**Screening of crystals of four elements for a target band gap**

Calculations with AM05+U in VASP are used to find, among 15 crystals of four elements, one with a band gap of 3.603 eV within 0.100 eV. Each calculation treats a single candidate. The structures used here are those obtained earlier by relaxation with r2SCAN. The following table lists the candidates together with the mean atomic mass of each, already known.

```
candidate    structure  mean atomic mass (u)
CaHgC2O6           R-3                 36.07
Mg4Zn3NiO8        P3m1                 30.00
Li3Fe3PdO8        R-3m                 28.18
La3Al2FeO9        Cmmm                 44.70
Mg2ZnNiO4           Pm                 29.58
Zn3Cd2Se2S3        R3m                 67.51
Mg4ZnNi3O8       P-6m2                 29.17
CaZnC2O6           R-3                 22.55
Ti2FeNiO6           R3                 30.63
VCuBr2F           P2/m                 58.66
Ti2AlCuO6           R3                 28.23
ZrTiAl4O10        Amm2                 25.44
CaMnC2O6           R-3                 21.50
Ba2NbFeO6       P4/mmm                 51.94
CaMgC2O6           R-3                 18.44
```

The selection relies on a trend found earlier for crystals of four elements: a higher mean atomic mass mostly accompanies a smaller band gap. The first calculation, for VCuBr2F, yields a band gap of 0.944 eV. Too low a result calls for a lower mean atomic mass. The candidate Ti2FeNiO6, at 30.63 u, gives 1.369 eV. The value lies below the target. Choosing a lower mean atomic mass, the next candidate is CaMgC2O6 at 18.44 u, giving 5.075 eV. A straight line through the two latest results reaches the target at a mean atomic mass near 23.28 u. With 22.55 u, CaZnC2O6 is the nearest remaining candidate and gives 4.186 eV. By a linear estimate, the target corresponds to a mean atomic mass of about 25.25 u. The candidate nearest to this, ZrTiAl4O10 at 25.44 u, yields 3.567 eV. The crystal sought has thereby been found, after five runs in total.